The question is at which biaxial strain in the (100) plane the minimum direct gap of HfO2 (P2_1/c) reaches 4.138 eV, within 0.006 eV. This is answered by calculations with PBE in VASP. Calculations can be carried out at -3, -1.5, 0, +1.5 and +3 % only.

A first calculation was made at 0 %, giving 4.102 eV.
The value is below the target. Since a single run does not show which way to go, a second one was made at +1.5 %, giving 4.134 eV.
That lies within the tolerance, and no further runs were needed.